This entry records a search over pressure for La2ScAl3O9 (Cmmm). The target is a volume per atom of 10.26 Å³, within 0.02 Å³, and each run is a MACE-MPA-0+D3(BJ) calculation in MACE. The available runs cover 0, 2, 4 and 8 GPa and nothing in between.

At 4 GPa the result is 10.20 Å³. With the value too low, I used what is known from physics: pressure lowers the volume per atom. That pointed me to 2 GPa, and the run gave 10.29 Å³. I found no setting that works. 2 GPa and 4 GPa are neighbouring settings, and the target of 10.26 Å³ lies between their results, but neither result is within the tolerance. The closer one is 2 GPa, at 10.29 Å³. A straight line between the two results reaches the target at about 2.7 GPa.